## Determination of the pressure at which RbCl (rock salt) attains a specified bulk modulus

The pressure at which the bulk modulus of RbCl (rock salt) reaches 27 GPa, within 1 GPa, is sought. It is determined by calculations with PBEsol in VASP. No settings other than 0, 0.5, 1 and 2 GPa are available for runs.

At 0 GPa, a value of 17 GPa is obtained. The first run was made at an extreme of the available settings, and the value obtained was too low. Only the settings on one side therefore remain, and 1 GPa is taken next. It gives 22 GPa. On a straight line through the last two results the target lies near 2.00 GPa. This is approximated by 2 GPa, which gives 26 GPa. The tolerance is met, and no further runs are needed. In all, three runs were made.